The aim was to find which of 10 films with (110) faces had an electron affinity of 0.81 eV, within 0.10 eV. The electron affinity was calculated with r2SCAN in GPAW for one candidate at a time.

For each candidate, the band gap obtained in earlier calculations is listed in the table that follows.

| candidate | crystal structure | film | band gap (eV) |
|---|---|---|---|
| LiCl(110) | rock salt | 7.2 Å | 5.9 |
| SrS(110) | rock salt | 8.5 Å | 2.7 |
| GaCuTe2(110) | I-42d | 8.5 Å | 1.1 |
| MgGeP2(110) | I-42d | 4.1 Å | 1.6 |
| CdS(110) | zinc blende | 10.3 Å | 1.9 |
| AlP(110) | zinc blende | 17.4 Å | 1.5 |
| SiGe(110) | zinc blende | 11.8 Å, H-capped | 1.2 |
| HgS(110) | zinc blende | 8.3 Å | 1.0 |
| CdGeAs2(110) | I-42d | 6.3 Å | 0.7 |
| Rb2SiF6(110) | Fm-3m | 5.9 Å | 7.6 |

For films with (110) faces, previous results indicated that the band gap and the electron affinity mostly moved in opposite directions, those with a larger band gap having a smaller electron affinity. This informed the selection.

Starting with MgGeP2(110), the calculation gave 4.25 eV. As the value exceeded the target, the next candidate was Rb2SiF6(110), whose band gap was larger at 7.6 eV. The result was 0.81 eV. The value agreed with the target of 0.81 eV, so this crystal was taken as the one sought.